### Finding the biaxial strain in the (001) plane at which HfO2 (P4_2/nmc) reaches a target volume per atom

Target: a volume per atom of 11.153 Å³ for HfO2 (P4_2/nmc), with a tolerance of 0.030 Å³. We vary the biaxial strain in the (001) plane and calculate each case with PBEsol in VASP. The settings we can actually compute are 0, +1, +2 and +3 %, and no others.

Run one, at 0 %: 10.790 Å³.
We are too low at the moment. We know that stretching a crystal usually gives it more volume. That points to +2 %, which gives 11.143 Å³.
That is within the tolerance, so the search stops here.